The aim of this part was to find the biaxial strain in the (0001) plane at which the band gap of GaInSe2 (P6_3mc) reached 0.71 eV, within 0.02 eV. To answer this, calculations were run with PBE+D3(BJ) in VASP. For this question, the available settings were -1.5, -1, -0.5 and 0 %, and each run used one of these values.

At 0 %, the first calculation gave 0.39 eV. Since the first run had been at the end of the available settings and its value was too low, the remaining candidates all lay on one side. Running -0.5 % next gave 0.50 eV.

A straight line through the last two runs reached the target at about -1.45 %. The nearest available setting was -1.5 %, which gave 0.71 eV. The result was within the tolerance, and the search ended here after three runs.